## Finding a crystal with a chosen formation energy among crystals of three elements

Which of 11 crystals of three elements had a formation energy of −1.95 eV/atom, within 0.09 eV/atom? To find out, we calculated the formation energy of one candidate at a time, using r2SCAN in the unnamed code.

The following table shows the mean nearest-neighbour distance for each candidate, taken from earlier calculations.

| candidate | mean nearest-neighbour distance (Å) |
|---|---|
| Si2Ge3Sn (Cm) | 2.431 |
| Zr6C5N (C2/m) | 2.344 |
| HfTa3C4 (Pm-3m) | 2.250 |
| TiTaN2 (P4/mmm) | 2.153 |
| Ti2AlIr (P4/mmm) | 2.710 |
| BaAsF (Cmcm) | 2.599 |
| MgCd2Te3 (Pm) | 2.816 |
| ZnSiO3 (Pbcm) | 1.683 |
| Ga3AlN4 (P3m1) | 1.923 |
| MgZn3O4 (R3m) | 1.969 |
| AgAuSn (I4/mmm) | 2.788 |

Our choice was guided by earlier results for crystals of three elements. In those, a larger mean nearest-neighbour distance had mostly come with a higher formation energy.

The search started with Zr6C5N. The calculation gave −1.25 eV/atom. The result was above the target. We therefore picked MgZn3O4, with a smaller mean nearest-neighbour distance of 1.969 Å, and got −1.93 eV/atom. That was close enough, and we had found the crystal we were after.